Target: a product of resistivity and mean free path of 10.849 ×10⁻¹⁶ Ω m² ± 0.010 ×10⁻¹⁶ Ω m² for Pt2Si (I4/mmm). Setting varied: pressure. Method: PBEsol, run in the unnamed plane-wave code. Runs are possible only at the following settings: 0, 1.5, 3 and 6 GPa.

The first run, at 0 GPa, gives 10.919 ×10⁻¹⁶ Ω m².

An extreme setting was tried first, and its value is too high. The search therefore moves to the remaining side, starting with 3 GPa, which yields 10.850 ×10⁻¹⁶ Ω m². The target 10.849 ×10⁻¹⁶ Ω m² is met within the tolerance, and the search ends.